### Finding the share of Mg replaced by Cd that gives Mg5Al3 (C2) a target lattice parameter a

For Mg5Al3 (C2), find the share of Mg replaced by Cd that gives a lattice parameter a of 6.058 Å, to within 0.003 Å. You compute each setting with LDA in VASP 6.6.1. You can run the calculation only at 0, 5, 10 and 20 %.

You start at 5 % and obtain 6.038 Å. The value is below the target. A single run gives no direction, so you try 10 % next and get 6.039 Å. The last step went the right way but not far enough, so the next run goes further, to 20 %. It gives 6.058 Å. This lies within the tolerance, so the search stops.

For reference, the table below repeats each run from this section in the order in which it was performed.

| share replaced (%) | a (Å) |
|---|---|
| 5 | 6.038 |
| 10 | 6.039 |
| 20 | 6.058 |